Screening of crystals that contain boron for a given density

This search looks for a density of 8.470 g/cm³, within 0.200 g/cm³, among 13 crystals that contain boron. Each candidate is calculated in turn with PBE in VASP. Each candidate is listed with its known mean atomic mass.

```
candidate  structure  mean atomic mass (u)
CoPdB2        P2_1/m                  46.7
SrMgB8        Pmn2_1                  19.8
GdB2C2        P4/mbm                  40.6
ScTiIr6B       F-43m                 139.7
SrSnB2O6         R-3                  32.4
Al2B2AsN3       Amm2                  24.1
In3BAs2P2         Cm                  70.9
AlB3N4           R3m                  14.4
NaBTe2          Amm2                  72.2
Sc4BN5          R-3m                  26.1
MnFeMo4B4       P4/m                  53.8
SmB5P           P4mm                  33.6
Y2AlBN4           Cm                  34.0
```

In earlier results for crystals that contain boron, a higher mean atomic mass usually accompanies a higher density. Candidates are chosen with this in mind. AlB3N4 is calculated first. The result is 3.379 g/cm³. Since the value is below the target, we try MnFeMo4B4, with a higher mean atomic mass of 53.8 u. This gives 8.479 g/cm³. The search is complete after two runs, as this crystal meets the target within the tolerance.